The question is which share of Sn replaced by Sb brings the density of states near the Fermi level of Ca2Sn3Pb3 (P-4m2) to 0.54 states/eV per atom, within 0.01 states/eV per atom. Each run uses PBE in Quantum ESPRESSO. Runs can be made at 0, 33.3, 66.7 and 100 % and at no other settings.

At 33.3 %, the result is 0.49 states/eV per atom. Too low so far. With a single run the direction is unknown, so 66.7 % is tried next: 0.54 states/eV per atom. With 0.54 states/eV per atom at 66.7 %, the target of 0.54 states/eV per atom is met after two runs.